Using vdW-DF-cx in SIESTA, we look for the strain along [010] under uniaxial stress that gives Nb2C (Pnma) a density of 7.87 g/cm³, within 0.01 g/cm³. We are restricted to the settings -1.6, -0.8, 0, +0.8 and +1.6 %, since these are the only ones for which calculations can be run.

We begin at 0 % and obtain 7.90 g/cm³. It helps here to recall that stretching a crystal usually lowers its density. The value obtained so far is too high, so the next run uses +0.8 %, on the side this indicates, and yields 7.87 g/cm³. This is close enough to the target, and no further run is needed.